We have 12 crystals of space group P-3m1. We want one with a lattice thermal conductivity at 300 K of 8 W/(m K), give or take 1 W/(m K). Each candidate is calculated separately with PET-OMAD-S in UPET.

Before any run, we have the mean atomic mass of each candidate. It is listed below.

```
candidate  mean atomic mass (u)
Sr2CaTe3                    100
K2PdC2                       42
Y2O3                         45
SrMg2Sb2                     76
CaBe2P2                      24
Sc2GaN3                      34
SrZn2P2                      56
SrZn2N2                      49
Ca2MgS3                      33
CaMg2As2                     48
Sc2InN3                      41
Ca2MgTe3                     81
```

For crystals of space group P-3m1, a higher mean atomic mass mostly goes with a lower lattice thermal conductivity at 300 K. That is what earlier results show. So it guides which candidate we pick.

The search begins with Ca2MgTe3. Its lattice thermal conductivity at 300 K is 4 W/(m K). Too low. We move to SrZn2P2, whose mean atomic mass is lower at 56 u. That gives 8 W/(m K). This is close enough to 8 W/(m K). So this crystal is the one we wanted.